The goal is a strain normal to the plane of −1.30 % for HfWSbP (Imm2), within 0.30 %. We look for the biaxial strain in the (001) plane that gives it. The runs use PBE in VASP 6.6.1. Nothing between the listed points is computed. The available settings are -2.4, -1.2, +1.2 and +2.4 %.

The first run is at −2.4 %. It gives 2.64 %. The value came out too high. What we know is that a crystal that is stretched in a plane usually gets thinner across it. So −1.2 % is the sensible next step. It gives 1.29 %. The last two runs define a straight line. That line reaches the target around +1.1 %. So we go to +1.2 %, which gives −1.26 %. This is close enough to −1.30 %. We are done, after three runs.